I search 13 crystals that contain tin for a formation energy of -3.19 eV/atom ± 0.10 eV/atom, calculating one candidate after another with r2SCAN in the unnamed plane-wave code.

The table shows the mean atomic mass, which is known for all candidates.

```
candidate      structure  mean atomic mass (u)
Ag7AuSn             Imm2                 119.0
NiCu2Sn             Amm2                  76.1
ZnAg2SnS4         Pmn2_1                  66.0
In2Ni3Sn          P6/mmm                  87.4
Ni3Sn2P2            R-3m                  67.9
ScSnSe2I           I-4m2                  89.7
Ga4Co6GeSn3           C2                  75.8
MgSnN2               R3m                  42.8
Cu3AuSn4           P-3m1                 107.8
CaSnO3               R-3                  41.4
Zr3SnO8             Immm                  43.4
ZrHf2Ti4SnO16         C2                  42.3
Hf4SiGeSn2O16      P-4m2                  54.5
```

Within crystals that contain tin, earlier results link a higher mean atomic mass to a higher formation energy in most cases. I let this steer the search.

The first candidate is Hf4SiGeSn2O16, and its formation energy comes out as -2.82 eV/atom. Too high. I pick Zr3SnO8, with a lower mean atomic mass of 43.4 u, and get -3.21 eV/atom. This crystal fits the requirement. Search complete.